The aim is to find the pressure at which MgAgSb (half-Heusler) has a mean nearest-neighbour distance of 2.7780 Å, to within 0.0030 Å. The runs use PBEsol in GPAW 26.7.0. The settings available for the runs are 0, 1.5, 3 and 6 GPa, and no others.

We start at 0 GPa and get 2.7990 Å. The current value is too high. From physics, pressure usually brings the atoms closer together. That points us to 1.5 GPa, and the run gives 2.7795 Å. That is within the tolerance, and the search ends after two runs.